Out of 12 crystals of three elements, one with a minimum direct gap of 5.7 eV is wanted, within 0.2 eV. The minimum direct gap of each candidate is calculated separately, with HSE06@PBE in GPAW 26.7.0. The structures used here come from an earlier relaxation with PBEsol. The known mean atomic mass of all candidates is listed below.

| candidate | structure | mean atomic mass (u) |
|---|---|---|
| Al3GaO6 | Pm | 24.7 |
| Cd3TeSe2 | P3m1 | 103.8 |
| Al4AsP3 | Cm | 34.5 |
| K2SnF6 | P-3 | 34.5 |
| Mg2OsH6 | Fm-3m | 27.2 |
| Be4Te3Se | P-4m2 | 62.2 |
| Mg5ZnO6 | Cmmm | 23.6 |
| Zn4TeSe3 | P3m1 | 78.3 |
| Ge3N2O3 | Cmc2_1 | 36.7 |
| Hg2P3Cl | C2/c | 88.3 |
| Cd3HgTe4 | P-43m | 131.0 |
| MgAl2O4 | R3m | 20.3 |

In earlier results for crystals of three elements, the mean atomic mass and the minimum direct gap mostly move in opposite directions, so that a higher mean atomic mass tends to mean a smaller minimum direct gap. The candidates are picked with this in mind. The first candidate is Ge3N2O3, and its minimum direct gap comes out at 2.7 eV. That is too low. A candidate with a lower mean atomic mass is needed, so MgAl2O4 (20.3 u) comes next and gives 6.4 eV. A linear estimate from the last two results places the target near a mean atomic mass of 23.4 u. The closest remaining candidate is Mg5ZnO6 (23.6 u), which gives 5.6 eV. With 5.6 eV, Mg5ZnO6 meets the target of 5.7 eV. This took three runs.